Calculations with PBEsol in VASP 6.6.1 are used to find the pressure that brings the lattice parameter a of Al5CoCu3 (P2/m) to 4.90 Å within 0.01 Å. Only the following settings can be evaluated: 0, 2, 4 and 6 GPa.

The starting point is 0 GPa. The result there is 4.96 Å. At this stage the result is too high. It is known that pressure usually shortens the lattice parameters. The search therefore moves to 4 GPa, where the value is 4.90 Å. This meets the tolerance, and the search is complete after two runs.